**Surface energy across films with (110) faces that contain mercury: searching for a target value**

To find which of 8 films with (110) faces that contain mercury has a surface energy of 0.6 J/m² within 0.1 J/m², I calculated the surface energy for one candidate at a time with r2SCAN in VASP 6.6.1. From earlier calculations we already know the mean nearest-neighbour distance of each candidate:

| candidate | crystal structure | film | mean nearest-neighbour distance (Å) |
|---|---|---|---|
| HgS(110) | zinc blende | 16.6 Å | 2.50 |
| YHg(110) | CsCl type | 13.0 Å | 3.17 |
| HgTe(110) | zinc blende | 11.5 Å | 2.80 |
| LiHg(110) | CsCl type | 6.9 Å | 2.83 |
| CaHg(110) | CsCl type | 15.8 Å | 3.22 |
| HgSe(110) | zinc blende | 4.3 Å | 2.59 |
| KHg2(110) | Imma | 8.6 Å | 3.20 |
| CdHgS2(110) | Pmn2_1 | 14.6 Å | 2.50 |

A rule of thumb from earlier work on films with (110) faces that contain mercury: where the mean nearest-neighbour distance is larger, the surface energy is mostly higher. This guides the choice here.

The calculation for KHg2(110), the first candidate, gives 0.3 J/m². Too low. A larger mean nearest-neighbour distance should help, so CaHg(110) is next, with a mean nearest-neighbour distance of 3.22 Å, and it gives 0.6 J/m². So this crystal is the one, found after two runs.